Which of the crystals that contain indium has the wanted minimum direct gap

Which of these 9 crystals that contain indium reaches a minimum direct gap of 1.2 eV? A miss of up to 0.1 eV is allowed. We compute the minimum direct gap of one candidate after another, using r2SCAN in the unnamed plane-wave code. Below is the volume per atom for each candidate. These values come from earlier calculations.

| candidate | volume per atom (Å³) |
|---|---|
| Al2GaInO6 (P-6m2) | 10.8 |
| AlInAs2 (P-4m2) | 25.5 |
| NaLiIn4Ag2S8 (C2) | 24.7 |
| AlInP2 (P3m1) | 23.0 |
| Al4In3As4P3 (R3m) | 24.1 |
| Al4In4Sb3AsP4 (R3m) | 26.6 |
| Sc2AlInN4 (R-3m) | 10.9 |
| Al3In2AsP4 (R3m) | 23.0 |
| AlGa2InSb4 (Pmm2) | 30.5 |

Earlier work on crystals that contain indium helps here. In those crystals, the minimum direct gap mostly falls as the volume per atom rises. So we pick candidates accordingly.

Start with AlInP2. The calculated minimum direct gap is 2.0 eV.

That is too high. So we pick a crystal with a larger volume per atom: Al4In4Sb3AsP4, whose volume per atom is 26.6 Å³. It gives 0.7 eV.

A straight line through the last two results puts the target at a volume per atom of about 25.2 Å³. Of the candidates left, AlInAs2 comes nearest, at 25.5 Å³, and it gave 1.2 eV.

That is the crystal we wanted. It took three runs.